**Screening crystals of space group P-4m2 by net spin moment per atom**

The question: which of 12 crystals of space group P-4m2 has a net spin moment per atom of 0.301 μB, within 0.050 μB? The net spin moment per atom is calculated with r2SCAN in VASP, one candidate at a time. Before these calculations, all structures had been relaxed with PBE.

Previous calculations already give one property for each candidate. That property is the density of states near the Fermi level. The table shows it.

```
candidate	DOS within 0.2 eV of the Fermi level (states/eV per atom)
TiTaO4	0.38
Mn3Fe3Sn2N2	0.80
V3C2F	0.56
NbVO4	0.07
Mn2Ni3Pd3	0.61
FeNi3PdPt3	0.69
Fe3Ni3Pt2	0.70
MnFeNi3Pt3	0.42
Fe2Co3Ni3	0.66
MnCoPd3Pt3	0.74
Li2FeTe2	0.18
Fe2Ni3Pt3	0.60
```

For crystals of space group P-4m2, density of states near the Fermi level and net spin moment per atom tend to rise together. A higher density of states near the Fermi level mostly means a larger net spin moment per atom. This trend steers the search. First candidate: Mn3Fe3Sn2N2, with a net spin moment per atom of 1.497 μB. The last result is too high. So the next candidate has a lower density of states near the Fermi level: Li2FeTe2, at 0.18 states/eV per atom. It gives 0.800 μB. Too high. The next choice is NbVO4, whose density of states near the Fermi level is lower, at 0.07 states/eV per atom. Its result is 0.333 μB. NbVO4 gives 0.333 μB, close enough to 0.301 μB. We stop here, after three runs.